### Picking a crystal by formation energy among crystals that contain tungsten

The goal is a formation energy of 0.24 eV/atom, within 0.04 eV/atom. There are 10 crystals that contain tungsten to choose from, and each is calculated with PBEsol in ABINIT 10.8.3 only when needed. For every candidate, the mean atomic mass is already available:

| candidate | structure | mean atomic mass (u) |
|---|---|---|
| ZrWC2 | P3m1 | 75 |
| Sr2ZnWO6 | Fm-3m | 52 |
| WSi2 | I4/mmm | 80 |
| TaWMo2 | Cmm2 | 139 |
| TiAlWC | P-6m2 | 68 |
| W2MoSi6 | C2/m | 70 |
| Li3WCl6 | Fm-3m | 42 |
| WN | C2/m | 99 |
| NbWMo2 | F-43m | 117 |
| NiW3 | Fm-3m | 153 |

To pick the next candidate, we use a trend seen in earlier results for crystals that contain tungsten: a higher mean atomic mass mostly comes with a higher formation energy. First, WN is calculated, giving -0.30 eV/atom. Too low. A higher mean atomic mass is needed, so NbWMo2 (117 u) is next, giving -0.07 eV/atom. Taking a straight line through the last two points, the target falls at a mean atomic mass of about 141 u. Nearest among the rest is TaWMo2 at 139 u, giving -0.07 eV/atom. That is too low, so the next candidate should have a higher mean atomic mass: NiW3, with 153 u. It gives 0.26 eV/atom. Here the search ends, since this is the crystal we wanted.